Selecting one of the crystals that contain magnesium by maximum zone-centre phonon frequency without LO shift

The aim was to find, among 11 crystals that contain magnesium, one whose maximum zone-centre phonon frequency without LO shift is 265 cm⁻¹ to within 10 cm⁻¹. I used PET-MAD-S 1.6 in UPET and calculated one candidate at a time.

The table below lists the volume per atom of each candidate, taken from earlier calculations.

```
candidate   structure  volume per atom (Å³)
MgF2         fluorite                  9.91
MgBe4Se4S        Imm2                 18.22
BaSrMg4Sb4      P-3m1                 31.37
MgZr2PbS6        Pmm2                 28.03
Mg3CdHgSe5       Imm2                 27.49
CaMgH4         P4/mmm                 10.68
MgCd2HgSe4      I-42m                 28.40
Mg2AsF            R3m                 18.38
Mg3Hg2SeS4        R3m                 24.74
MgSnTeSe         P3m1                 33.80
Li2MgCd      P6_3/mmc                 21.04
```

I relied on a trend seen in earlier results for crystals that contain magnesium: where the volume per atom is larger, the maximum zone-centre phonon frequency without LO shift mostly falls.

I started with Li2MgCd, which gives 375 cm⁻¹. The result lies above the target, so the next candidate was Mg3Hg2SeS4, with a larger volume per atom of 24.74 Å³. Its result is 369 cm⁻¹. Too high, so I looked for a larger volume per atom and took MgZr2PbS6 (28.03 Å³). The result is 424 cm⁻¹. The result for MgZr2PbS6 moved away from the target, against the rule of thumb, so the volume per atom is not all that counts. I continue the search. Since the result is too high, the next candidate has a larger volume per atom. I chose MgSnTeSe (33.80 Å³), which gives 239 cm⁻¹. A straight line through the last two results puts the target at a volume per atom of about 32.99 Å³. Of the remaining candidates, BaSrMg4Sb4 comes nearest, at 31.37 Å³. It gives 260 cm⁻¹. This crystal is the one I was looking for.